Our target is a density of 6.63 g/cm³ for YGa5Co (P4/mmm), with a tolerance of 0.01 g/cm³. The setting we vary is the biaxial strain in the (001) plane, and each run uses MACE-MPA-0 in MACE 0.3.16. Calculations are available only at the following settings: 0, +0.75, +1.5 and +2.25 %.

A first run at +0.75 % yields 6.67 g/cm³. The next run uses +1.5 %. It was chosen because the value so far is too high and because stretching a crystal usually lowers its density. The result is 6.61 g/cm³. The workflow stops here and reports that no setting reaches the target. The target of 6.63 g/cm³ lies between the results of the adjacent settings +0.75 % and +1.5 %, and neither is within the tolerance. Of the two, +1.5 % is closer, giving 6.61 g/cm³. A linear estimate between them suggests about +1.25 %.